### Selecting from crystals of space group I4/mmm by maximum atomic spin moment

The target is a maximum atomic spin moment of 0.9 μB within 0.1 μB. Candidates are 11 crystals of space group I4/mmm, calculated successively with PBE+U in VASP 6.6.1. Each candidate's volume per atom, taken from earlier calculations, is listed in the table.

| candidate | volume per atom (Å³) |
|---|---|
| Sr3Fe2O5F2 | 13.9 |
| Sr4Ti2CrO10 | 12.8 |
| Ba2MnTl2O6 | 16.6 |
| Ba2TaVO6 | 13.7 |
| K3Mn2F7 | 16.5 |
| Cs3CoF6 | 21.8 |
| La4Ni3O10 | 12.4 |
| Sr2Cr2CoO6 | 12.9 |
| Sr3Li2V4O13 | 11.2 |
| Rb2NaCoF6 | 15.7 |
| La4Fe3O10 | 13.1 |

Among crystals of space group I4/mmm, a larger volume per atom has mostly gone with a larger maximum atomic spin moment in earlier results, and this guides the search.

We start with Cs3CoF6, whose maximum atomic spin moment comes out as 3.3 μB. The result exceeds the target. Next is K3Mn2F7, with a smaller volume per atom of 16.5 Å³, which yields 4.7 μB. The result of K3Mn2F7 moved away from the target, against the rule of thumb, so the volume per atom is not all that counts. The search continues. Since the value lies above the target, we turn to La4Ni3O10, whose volume per atom is smaller at 12.4 Å³. It gives 1.6 μB. The linear estimate is a volume per atom of about 11.5 Å³. Sr3Li2V4O13, whose volume per atom is 11.2 Å³, comes nearest and gives 0.9 μB. This is the crystal sought, found after four runs.